Searching crystals that contain aluminium for a target formation energy

The question is which of 8 crystals that contain aluminium has a formation energy of -0.97 eV/atom, within 0.03 eV/atom. The formation energy is calculated with PBEsol in Quantum ESPRESSO, one candidate at a time.

For each candidate, the mean nearest-neighbour distance is known from earlier calculations and appears in the following table.

```
candidate   structure  mean nearest-neighbour distance (Å)
Al2CdS4           I-4                                2.299
Al2InB3N6        P3m1                                1.669
Al2GaBN4           Pm                                1.737
ScAlAg2       Heusler                                2.819
Al2In5As6P       Imm2                                2.556
AlGa5Sb6         P3m1                                2.643
Al5GaP6          P31m                                2.362
Al2CO           I-42d                                1.928
```

Earlier results for crystals that contain aluminium show that those with a larger mean nearest-neighbour distance mostly have a higher formation energy, and this guides the choice of candidates.

First, ScAlAg2 is calculated, giving a formation energy of -0.38 eV/atom. This is too high, so a crystal with a smaller mean nearest-neighbour distance is next: Al2CdS4, with 2.299 Å. It gives -0.98 eV/atom. With this result the crystal sought is found, and no further candidates are examined.